The question here is at which pressure the lattice parameter a of TaNbN2 (Pmmn) reaches 3.058 Å, within 0.002 Å, and we answer it with PET-MAD-S 1.6 calculations in UPET 0.3.1. Because runs can only be done at 0, 2.5, 5 and 10 GPa, the question has to be settled at one of these settings.

A first run at 0 GPa comes out at 3.077 Å.

Our current value is too high. Physics points the way here: pressure usually shortens the lattice parameters. Following that, we moved to 2.5 GPa and obtained 3.068 Å.

From a straight line through the previous two points, the target should lie at roughly 5.3 GPa. Running at the nearest setting, 5 GPa, gives 3.059 Å.

With that, the result sits within the tolerance of the target, and the search closes after three runs.